Target: a volume per atom of 12.169 Å³ for BaSrTi2O6 (I4mm), within 0.040 Å³. Setting varied: biaxial strain in the (100) plane. Each run is calculated with PBEsol in VASP. The set of permitted settings is limited to -2, -1, 0, +1 and +2 %.

At 0 %, the first run yields 12.324 Å³. It is known that stretching a crystal usually gives it more volume. As the value so far is too high, -2 % is the appropriate next setting. It yields 11.982 Å³.

The last two runs define a straight line that meets the target at about -0.9 %. The nearest possible setting, -1 %, yields 12.153 Å³. That lies within the tolerance, which ends the search.